This entry searches for the pressure at which the band gap of SiGeO4 (C2/m) is 3.288 eV, allowing 0.010 eV. PBE calculations in VASP supply the values. These calculations start from structures relaxed earlier with PBEsol. For reference, the settings that can be run are 0, 1.5, 3 and 6 GPa. Values in between cannot be computed directly.

The run at 0 GPa comes out at 2.999 eV. The starting point was the extreme setting, and the value it produced was too low. Because no setting lies further out, the remaining candidates are all on one side. Running 3 GPa gives 3.147 eV. A straight line through the last two runs reaches the target at about 5.9 GPa. The nearest available setting is 6 GPa, which gives 3.291 eV. With this result inside the tolerance, the search is complete after three runs.